The mean nearest-neighbour distance of LaTaSi2O8 (I-4m2) and the pressure needed to reach a given value

Using PBE in CP2K 2026.2, we search for the pressure at which the mean nearest-neighbour distance of LaTaSi2O8 (I-4m2) equals 1.749 Å to within 0.001 Å. We should keep in mind that runs are possible only at 0, 2.5, 5 and 7.5 GPa.

Our first run is made at 0 GPa and returns 1.755 Å. To correct a value that is too high, we use the fact that pressure usually brings the atoms closer together. It points to 5 GPa as the next setting, for which we find 1.742 Å. By a linear estimate from the last two runs, the target should lie at about 2.3 GPa. The run at 2.5 GPa, the nearest setting available, gives 1.749 Å. Since this is within the tolerance of the target, the search ends at this point.